At what strain along [100] under uniaxial stress does the band gap of BiSb3Te3S3 (R3m) come to 0.313 eV, within 0.001 eV? The runs below, done with PBE+D3(BJ) in the unnamed code, answer this. Keep in mind that we can run it at -3, -2, -1 and 0 %, and at no other setting.

The first run was at 0 %, with a result of 0.316 eV. Next comes -2 %, with a result of 0.297 eV. The reason for this choice is that the first run, at an end of the available settings, gave a value that was too high, which leaves only one side open. The target lies between the results at -2 % and 0 %, so the next run was at -1 %, in between. It gave 0.311 eV. The search ends without a setting that meets the tolerance. The target of 0.313 eV falls between the results for -1 % and 0 %, which are neighbours among the available settings, yet neither is close enough. The nearer one is -1 %, with 0.311 eV, and a straight line between the two results reaches the target at about -0.6 %.